At what thickness of a film with (111) faces does the maximum atomic spin moment of Fe (bcc) reach 2.839 μB, within 0.005 μB? Calculations with PBEsol in VASP answer this. Runs are available only at 4, 5.6, 7.2 and 8.9 Å.

First run: 2.781 μB at 5.6 Å. The value lies below the target. A second point is needed. At 8.9 Å, the result is 2.743 μB. The last change took the value further from the target. The next setting is 4 Å, in the other direction. It gives 2.839 μB. This is within the tolerance of the target. The search ends.